This entry searches 12 crystals that contain sulfur for a formation energy of -0.931 eV/atom within 0.020 eV/atom, calculating one candidate at a time by LDA in CP2K.

The mean nearest-neighbour distance of each candidate is known from earlier calculations and is listed below.

| candidate | structure | mean nearest-neighbour distance (Å) |
|---|---|---|
| Mg2SeS | P3m1 | 2.4734 |
| SnSO | P2_13 | 2.2818 |
| Al2SeS | R3m | 2.3631 |
| BiSb3S6 | R3m | 2.7144 |
| Zn2Hg2TeS3 | P3m1 | 2.4210 |
| Sn3SeS5 | P3m1 | 2.5764 |
| BiAsTe2S | R3m | 2.8499 |
| Zn2SeS | Amm2 | 2.4343 |
| MgIn4CuS8 | F-43m | 2.4232 |
| Cd3SeS2 | I4/mmm | 2.6790 |
| GaIn3Se2S2 | P3m1 | 2.5247 |
| Zn5TeSe2S2 | I-4m2 | 2.3896 |

The choice is guided by a trend seen earlier for crystals that contain sulfur. Where the mean nearest-neighbour distance is larger, the formation energy is mostly higher as well. GaIn3Se2S2 comes first and gives -0.556 eV/atom. Since the result lies above the target, I choose a candidate with a smaller mean nearest-neighbour distance. It is SnSO (2.2818 Å), and the result is -0.944 eV/atom. This crystal meets the target of -0.931 eV/atom, so the search ends here.